Goal: a formation energy of -0.32 eV/atom, within 0.01 eV/atom, among 10 crystals that contain cobalt. The formation energy comes from LAK calculations in VASP, one candidate at a time.

Here is the mean atomic mass of each candidate, known beforehand.

\begin{tabular}{lrr}
\hline
candidate & structure & mean atomic mass (u) \\
\hline
CoPtSi4 & P4/mmm & 61.1 \\
CoNiSi4 & P4/mmm & 38.3 \\
NbAlCo2 & Heusler & 59.4 \\
CoPdSi4 & P4/mmm & 46.3 \\
CoAgO2 & R-3m & 49.7 \\
CoIrSi4 & P4/mmm & 60.6 \\
CoIr2Sn3 & Cmmm & 133.3 \\
NbCo2Ag & Heusler & 79.7 \\
NbCoIrRu & Pmmm & 111.3 \\
CoPtSiGe & P4mm & 88.7 \\
\hline
\end{tabular}

Earlier results for crystals that contain cobalt show that those with a higher mean atomic mass mostly have a higher formation energy. This guides the choice of the next candidate.

The calculation for NbAlCo2, the first candidate, gives -0.42 eV/atom. Since the value is too low, a higher mean atomic mass is needed. CoPtSi4 has 61.1 u and gives -0.28 eV/atom. The result is above the target. I turn to a crystal with a lower mean atomic mass, CoIrSi4 (60.6 u), which gives -0.32 eV/atom. That matches the target of -0.32 eV/atom, and the search stops after three runs.